The aim is to identify which of 9 crystals with the cubic Laves structure that contain platinum has a shear modulus of 49.5 GPa, within 1.0 GPa. The shear modulus is calculated for one candidate at a time, using PBEsol in VASP 6.6.1. The volume per atom of each candidate is known from earlier calculations and is listed below.

\begin{tabular}{lr}
\hline
candidate & volume per atom (Å³) \\
\hline
LaPt2 & 19.3 \\
BaPt2 & 20.5 \\
Cu2Pt & 12.4 \\
CaPt2 & 18.3 \\
ScPt2 & 17.1 \\
YPt2 & 18.2 \\
LiPt2 & 16.5 \\
NaPt2 & 17.4 \\
SrPt2 & 19.4 \\
\hline
\end{tabular}

For crystals with the cubic Laves structure that contain platinum, previous results indicate that the shear modulus is mostly lower where the volume per atom is larger. The next candidate is chosen on this basis.

The first calculation is carried out for LiPt2 and yields a shear modulus of 80.3 GPa.

The value lies above the target. The search therefore moves to BaPt2, whose volume per atom of 20.5 Å³ is larger, and obtains 49.4 GPa.

This crystal is therefore the one sought, and the search ends after two runs.